We want the strain along [001] under uniaxial stress at which Na2SrGeS4 (I-42m) has a band gap of 2.492 eV, to within 0.005 eV. The runs below use rVV10 in Quantum ESPRESSO. Keep in mind that the geometries come from an earlier relaxation with r2SCAN. Keep in mind that the calculations are available at -3, -1.5, 0, +1.5 and +3 % and at no other settings.

We start at +3 %. This gives 2.415 eV. We began at the edge of the range of settings, and the value fell short. The search can only continue on the remaining side, and the next candidate is +1.5 %, giving 2.434 eV.

Fitting a straight line to the last two runs gives about −3.1 %. The nearest available setting, −3 %, yields 2.522 eV. The last two runs suggest, by a straight line, a setting of about −1.5 %. At −1.5 %, the closest available, the result is 2.489 eV. That meets the target within the tolerance, which ends the search after four runs.